Here we search for the biaxial strain in its plane that brings the minimum direct gap of BiSbTe3 (single layer) to 0.928 eV, to within 0.007 eV. Each trial is a calculation with LDA in VASP. Only 0, +1.5, +3 and +6 % are available as settings for the runs, and any answer must be chosen from among them.

A first run at +1.5 % gives us 0.950 eV.

The value is above the target. Since one run does not show the direction, we try 0 % next and get 1.008 eV.

The direction of the last step was wrong, so we switch to the other side with a run at +3 %. This yields 0.929 eV.

This is close enough to 0.928 eV to count as a match, so no further runs are needed. In total we made three runs.

All the runs from this walk-through are gathered in the next table, listed from first to last.

```
strain (%)  minimum direct gap (eV)
1.5                           0.950
0                             1.008
3                             0.929
```